**TaNbCo6 (P-6m2): finding the biaxial strain in the (0001) plane that gives the wanted density of states near the Fermi level**

At which biaxial strain in the (0001) plane does the density of states near the Fermi level of TaNbCo6 (P-6m2) come to 0.97 states/eV per atom, within 0.01 states/eV per atom? We run PBEsol calculations in GPAW to find out. We restrict the search to -2.4, -1.2, 0, +1.2 and +2.4 %, since the setup allows runs at these settings only.

The first run, at 0 %, gives 0.94 states/eV per atom. Since the value is too low and one point gives no direction, we make a second run at +2.4 %. It yields 1.02 states/eV per atom. A linear estimate from the last two runs puts the target near +0.9 %. We run the nearest available setting, +1.2 %, and get 0.97 states/eV per atom. This lies within the tolerance, and the search closes after three runs.